## Finding the pressure that gives Cu2O (Pn-3m) a target density

The task is to find the pressure that puts the density of Cu2O (Pn-3m) at 6.34 g/cm³, with a tolerance of 0.03 g/cm³. We calculate with PBE, using the unnamed plane-wave code. The available settings are -2, -1, 0, 0.3, 0.7, 1.5, 3, 5, 7.5 and 10 GPa. There are no runs at any other setting.

The first run is at -2 GPa and gives 5.87 g/cm³. We know that pressure raises the density. With the current value too low, that points to 1.5 GPa, and the run there gives 6.06 g/cm³. Draw a straight line through the last two points: it hits the target near 6.66 GPa. We take 7.5 GPa, the closest setting, and get 6.34 g/cm³. Inside the tolerance. The search finishes after three runs.